### Tuning the volume per atom of ZnTe (zinc blende) by share of Te replaced by S

Using MACE 0.3.16 and MACE-MPA-0+D3(BJ), a series of runs was performed on ZnTe (zinc blende) to locate the share of Te replaced by S at which its volume per atom equals 28.32 Å³ within 0.50 Å³. Only the following settings can be computed: 0, 25, 50, 75 and 100 %.

The search begins at 75 %, where the result is 21.68 Å³.
Being below the target, the first value does not by itself indicate how to proceed, so 50 % is tried next and gives 23.82 Å³.
The previous step approached the target without reaching it. A run further along, at 25 %, gives 26.13 Å³.
The last two runs, joined by a straight line, point to approximately 1 %. At 0 %, the closest available setting, the value is 28.63 Å³.
As this lies within the tolerance around the target value, 28.32 Å³, the search stops here after four runs.